The question is which of 15 crystals of space group P3m1 that contain arsenic has a transverse speed of sound of 2.330 km/s, within 0.060 km/s. The transverse speed of sound is calculated for one candidate at a time with MACE-MPA-0 in MACE. The volume per atom of each candidate is known from earlier calculations and is listed below.

| candidate | volume per atom (Å³) |
|---|---|
| GaIn2As3 | 27.83 |
| GaB2As2P | 15.88 |
| Al6As3P2N | 20.33 |
| Al2Ga6As7N | 22.09 |
| In3AsP2 | 27.63 |
| SrZnAl2As | 23.54 |
| Al2Ga4SbAs5 | 24.53 |
| MgGeAsN | 18.21 |
| AlGa5Sb3As3 | 26.63 |
| Ga3AsP2 | 21.76 |
| SrZn2AsP | 21.99 |
| Al3SbAs2 | 25.24 |
| Al3AsP2 | 21.50 |
| AlGa2As3 | 23.54 |
| EuAl2GaAs | 22.87 |

For crystals of space group P3m1 that contain arsenic, earlier results suggest that a larger volume per atom mostly goes with a lower transverse speed of sound, and the choice of candidates follows this.

The calculation for Ga3AsP2, the first candidate, gives 3.062 km/s. Since the value is too high, a larger volume per atom is needed. Al3SbAs2 has 25.24 Å³ and gives 2.752 km/s. The result is above the target. I turn to a crystal with a larger volume per atom, In3AsP2 (27.63 Å³), which gives 2.300 km/s. This is the crystal that was looked for, so the search ends here.